### Determination of the biaxial strain in the (0001) plane required for a given band gap of Al2Ga5InSe8 (P3m1)

We determine the biaxial strain in the (0001) plane for which the band gap of Al2Ga5InSe8 (P3m1) comes to 1.2 eV, within 0.1 eV, by a sequence of calculations with LDA in SIESTA. The structures used here are those obtained earlier by relaxation with PBE+D3(BJ). At settings other than -3, 0, +1.5 and +3 %, no runs could be done.

A first run is made at 0 %. It gives 0.7 eV.
Being too low, the result calls for a change of setting whose direction is not yet known. The run at -3 % gives 1.2 eV.
This lies within the tolerance, and the search ends after two runs.